## Selection of a crystal with a target basal-plane lattice thermal conductivity at 300 K from crystals that contain sulfur

Among 10 crystals that contain sulfur, the one with a basal-plane lattice thermal conductivity at 300 K of 10.0 W/(m K), within 0.3 W/(m K), is sought. The basal-plane lattice thermal conductivity at 300 K is calculated with PET-OMAD-S in UPET 0.3.1 for one candidate at a time. The transverse speed of sound of each candidate, known from earlier calculations, is listed below.

| candidate | transverse speed of sound (km/s) |
|---|---|
| Mg2CdS3 (I-4m2) | 2.367 |
| RbYS2 (R-3m) | 2.693 |
| MgZnCdS3 (P3m1) | 2.326 |
| ZnBeS2 (P3m1) | 3.643 |
| RbLuS2 (R-3m) | 2.075 |
| CdHgS2 (P3m1) | 1.541 |
| KYS2 (R-3m) | 3.012 |
| Cd3HgS4 (P-4m2) | 1.704 |
| In2CuAsS2 (I-4m2) | 2.110 |
| Zn3HgSe2S2 (P3m1) | 2.064 |

Among crystals that contain sulfur, earlier results show that the basal-plane lattice thermal conductivity at 300 K is mostly higher where the transverse speed of sound is higher. The candidates are chosen with this in mind.

A first calculation is made for ZnBeS2, yielding 35.6 W/(m K). A lower transverse speed of sound is sought in the next candidate because the last result lies above the target. This leads to Zn3HgSe2S2, with 2.064 km/s, which gives 3.0 W/(m K). A linear estimate from the last two results places the target near a transverse speed of sound of 2.403 km/s. The closest remaining candidate is Mg2CdS3, at 2.367 km/s, which yields 9.9 W/(m K). The target is thereby met within the tolerance, and this crystal is taken as the one looked for.